Which of these 11 crystals of space group Aem2 that contain selenium has a density of 5.86 g/cm³, within 0.08 g/cm³? We find out by calculating density for one candidate after another with PBEsol in VASP.

We already have the mean atomic mass for every candidate, listed below.

<table>
<tr><th>candidate</th><th>mean atomic mass (u)</th></tr>
<tr><td>Ag2HgGeTe3Se</td><td>119</td></tr>
<tr><td>Hg4Te2SeS</td><td>146</td></tr>
<tr><td>CuAg2AsSe4</td><td>84</td></tr>
<tr><td>Ga2CdSe4</td><td>81</td></tr>
<tr><td>ZnIn2Se4</td><td>87</td></tr>
<tr><td>Mg4Te2SeS</td><td>58</td></tr>
<tr><td>GaInHgSe4</td><td>100</td></tr>
<tr><td>CdAg2SnSe2S2</td><td>84</td></tr>
<tr><td>MgSnSeC</td><td>58</td></tr>
<tr><td>ZnCd2HgSe2S2</td><td>89</td></tr>
<tr><td>MgZnSnSe4</td><td>75</td></tr>
</table>

Here's a helpful pattern: among crystals of space group Aem2 that contain selenium, the mean atomic mass and the density tend to rise together. A higher mean atomic mass mostly means a higher density.

We start with Hg4Te2SeS, and its density comes out at 7.90 g/cm³. Since the result is above the target, we pick GaInHgSe4 with its lower mean atomic mass of 100 u. That gives 6.27 g/cm³. Too high. Next is ZnIn2Se4, whose mean atomic mass is lower at 87 u, and it gives 5.47 g/cm³. From a straight line through the last two results, the target sits at about 93 u in mean atomic mass. Nearest of the remaining candidates is ZnCd2HgSe2S2 (89 u), which gives 5.90 g/cm³. So this is the crystal we were looking for.